Calculations with PBEsol in VASP 6.6.1 determine at which biaxial strain in the (001) plane the density of Fe3Ni2 (P4/mmm) reaches 8.90 g/cm³, to within 0.02 g/cm³. Calculations are available only at -2, -1, 0, +1 and +2 %.

The first run, at 0 %, gives 8.75 g/cm³. The value so far is too low. Since stretching a crystal usually lowers its density, the next run uses −1 %, which gives 8.86 g/cm³. The last step went the right way but not far enough. The next run, further on at −2 %, gives 8.96 g/cm³. Between −2 % and −1 % the result crosses 8.90 g/cm³, yet neither setting falls within tolerance. The nearer of the two is −1 %, giving 8.86 g/cm³. Interpolating linearly between them gives about −1.4 % for the target.